Which of 11 crystals of space group Amm2 has an effective electron mass of 0.57 mₑ, within 0.02 mₑ? The effective electron mass is calculated with PBE in SIESTA, one candidate at a time. All structures were relaxed with r2SCAN before these calculations.

Values of band gap for all candidates are available from previous calculations:

| candidate | band gap (eV) |
|---|---|
| KHf2BiO6 | 3.5 |
| ScTaGe2O6 | 2.9 |
| Ba2ScTaO6 | 1.5 |
| Sc6AlIn3N10 | 0.5 |
| Ba2TiPbO6 | 0.6 |
| KLaHf2O6 | 3.5 |
| ScTaSn2O6 | 2.3 |
| Sc6Al3InN10 | 0.4 |
| NaScHf2O6 | 3.2 |
| Zr3HfO8 | 4.1 |
| Hf2SnPbO6 | 2.3 |

Earlier results for crystals of space group Amm2 show that a larger band gap mostly comes with a larger effective electron mass. This trend guides the choice of candidates.

The calculation for Zr3HfO8, chosen first, gives an effective electron mass of 0.81 mₑ.

Too high. Moving to a smaller band gap, the next candidate is ScTaGe2O6 (2.9 eV), with a result of 0.57 mₑ.

The target of 0.57 mₑ is met by ScTaGe2O6, at 0.57 mₑ. The search took two runs.